Matching a set maximum zone-centre phonon frequency without LO shift within a group of crystals with the half-Heusler structure

A maximum zone-centre phonon frequency without LO shift of 274 cm⁻¹, within 6 cm⁻¹, is sought among 17 crystals with the half-Heusler structure. Candidates are calculated one after another with PBEsol in VASP.

Earlier calculations give the volume per atom of each candidate. The table below lists them.

```
candidate  volume per atom (Å³)
HfAlPd                   19.271
LiMgSn                   21.327
NbInPt                   19.831
TaNiSi                   14.719
ZnAgSb                   21.315
HfCoSi                   15.582
HfAgSn                   23.845
CsRbO                    27.307
HfRhAs                   18.049
CdCuSb                   20.526
LuPtSb                   22.404
ScPdSn                   21.095
HfWSi                    19.087
LuNiBi                   20.945
ZnAgP                    17.155
KInSn                    32.443
TiGaAu                   18.135
```

In crystals with the half-Heusler structure, the volume per atom and the maximum zone-centre phonon frequency without LO shift mostly move in opposite directions, as earlier results show. Those with a larger volume per atom thus tend to have a lower maximum zone-centre phonon frequency without LO shift. This guided the search.

The search starts with NbInPt. The result is 189 cm⁻¹. The result is too low. The next crystal, TaNiSi, has a smaller volume per atom of 14.719 Å³. It yields 310 cm⁻¹. By a linear estimate, the target lies at a volume per atom of about 16.240 Å³. The nearest candidate left is HfCoSi (15.582 Å³). It gives 271 cm⁻¹. This is the crystal that was looked for. No further crystals were checked.